### The pressure at which Ti2Al5Ni (P2) reaches a chosen lattice parameter b

For Ti2Al5Ni (P2), the lattice parameter b is to be brought to 5.4403 Å, within 0.0090 Å, by choosing the pressure. Calculations with PBEsol in VASP at different settings settle the question. Calculations are available only at 0, 4, 8 and 16 GPa, so the answer has to be chosen from among these settings.

Starting at 4 GPa, the result is 5.4894 Å. The result up to now is too high. It is known that pressure usually shortens the lattice parameters, so the setting should be changed in that sense, and we therefore try 16 GPa, obtaining 5.3656 Å. A straight line through the last two runs reaches the target at about 8.8 GPa. The nearest available setting is 8 GPa, which gives 5.4435 Å. The result agrees with 5.4403 Å to within the tolerance, and no further runs are needed.